Among 10 crystals that contain lutetium, the aim is a band gap of 1.94 eV within 0.20 eV. Candidates are calculated one after another with PBEsol in SIESTA. The crystal structures were relaxed with PBE before these calculations. The following table lists the known mean atomic mass of every candidate.

```
candidate  structure  mean atomic mass (u)
LuSbPNF2          Pm                  63.3
LuTiNbAl        Pmm2                  85.7
LuGaO3      P6_3/mmc                  58.5
LuNi5         P6/mmm                  78.1
LaLuAl2O6      I-42m                  46.4
LuY2ScO6          R3                  49.4
LuScSi2O7         C2                  35.3
LuTaO4         P-4m2                  70.0
LuBO3           R-3c                  46.8
LuZrPt4         C2/m                 174.4
```

Guiding the choice is a trend seen in earlier results for crystals that contain lutetium: a higher mean atomic mass mostly goes with a smaller band gap.

The search begins with LuY2ScO6, which gives 4.40 eV. Too high. Moving to a higher mean atomic mass, the next choice is LuTiNbAl (85.7 u), which yields 0.00 eV. Linear estimate from the last two results: a mean atomic mass of about 69.7 u. Nearest among those left is LuTaO4 with 70.0 u. Its result is 2.00 eV. The target of 1.94 eV is met within the tolerance by this crystal, and no further candidates are needed.